### Setting the strain normal to the plane of Sn4Se5S3 (Cm) by varying the biaxial strain in the (010) plane

We search for the biaxial strain in the (010) plane that sets the strain normal to the plane of Sn4Se5S3 (Cm) to 1.090 % within 0.100 %. Each run uses r2SCAN in VASP. Calculations are available only at -2, -1, +1 and +2 %.

Our first run uses +1 % and returns -0.444 %. The current result is too low. It is known that a crystal that is stretched in a plane usually gets thinner across it. This points to -2 %, which yields 1.121 %. With this result inside the tolerance, the search stops. An interpolation between the runs places exactly 1.090 % near -1.94 %.